At which strain along [100] under uniaxial stress does the volume per atom of TiTaSiGe (Pmmm) come to 16.01 Å³, within 0.01 Å³? The question is addressed by calculations with PBE, carried out in GPAW 26.7.0. Calculations are available only at -2, -1, 0, +1 and +2 %, so the question can be answered only for these settings.

The search begins at 0 %, where the result is 15.96 Å³. It is known that stretching a crystal usually gives it more volume. With the current value too low, the search therefore continues at +2 %, where the result is 16.06 Å³. A straight line through the last two runs reaches the target at about +1.0 %. The nearest available setting is +1 %, which gives 16.01 Å³. The result is close enough to the target value of 16.01 Å³, so the search ends after three runs.